# Pressure required for a target c-axis Drude plasma energy of Cd (hcp)

Target: a c-axis Drude plasma energy of 9.142 eV for Cd (hcp), within 0.040 eV, set by pressure. Runs use WC in SIESTA 5.4.2. The crystal structures were relaxed beforehand with PBEsol. Runs can be performed at 0, 2, 4 and 8 GPa and at no other setting.

First run: 8 GPa, with 9.473 eV. With the first run at an extreme setting giving too high a value, the search can continue on one side only. It continues with 2 GPa, which gives 8.943 eV. A straight line through the last two runs reaches the target at about 4.3 GPa. The nearest available setting, 4 GPa, gives 9.140 eV. The result is within the tolerance, so the search stops here, after three runs.